# Searching crystals that contain antimony for a chosen band gap

Which of 14 crystals that contain antimony has a band gap of 1.908 eV, within 0.100 eV? We calculate the band gap with HSE06@PBE in GPAW, one candidate at a time. Note the two steps: the structures were relaxed with PBE, and the properties were calculated afterwards with a different method.

We already have the mean atomic mass for all candidates, as listed below.

| candidate | mean atomic mass (u) |
|---|---|
| Al4BiSb3 (P-4m2) | 85.27 |
| Sb2AsPO10 (C2) | 36.39 |
| Na3SbSe4 (I-43m) | 63.33 |
| Al3Sb2As (I-4m2) | 66.56 |
| K3SbS4 (Cmc2_1) | 45.91 |
| K2TaSbO6 (Fm-3m) | 47.69 |
| Al3Sb2As (P-4m2) | 66.56 |
| TlSbTe2 (R-3m) | 145.34 |
| Al2SbAs (Pmn2_1) | 62.66 |
| Al2Ga4SbAs2P3 (Cm) | 58.12 |
| TaSbO5 (Cmmm) | 54.67 |
| Sr4Sb2O (I4/mmm) | 87.14 |
| Al4SbAs3 (Cm) | 56.81 |
| Cs2InSbBrCl5 (I4mm) | 75.96 |

We can narrow the search with a trend seen in earlier results for crystals that contain antimony: those with a higher mean atomic mass mostly have a smaller band gap.

The first candidate is Al2SbAs, with a band gap of 1.530 eV. The value lies below the target. We therefore choose a crystal with a lower mean atomic mass, namely TaSbO5 (54.67 u), which gives 1.896 eV. The search ends here, as this crystal matches what we were looking for.